# In2Au3 (P-3m1): choosing the biaxial strain in the (0001) plane to reach a given volume per atom

At what biaxial strain in the (0001) plane does the volume per atom of In2Au3 (P-3m1) come to 21.58 Å³, within 0.04 Å³? Calculations with PBE in VASP 6.6.1 provide the answer. Only a fixed set of settings could be run, namely -2.4, -1.2, 0, +1.2 and +2.4 %.

My first calculation was made at 0 % and gave 22.00 Å³. It is known that stretching a crystal usually gives it more volume. Because the current value was too high, this pointed to -2.4 % as the next setting, and the run there gave 21.59 Å³. This is within the tolerance, so the search ended there after two runs.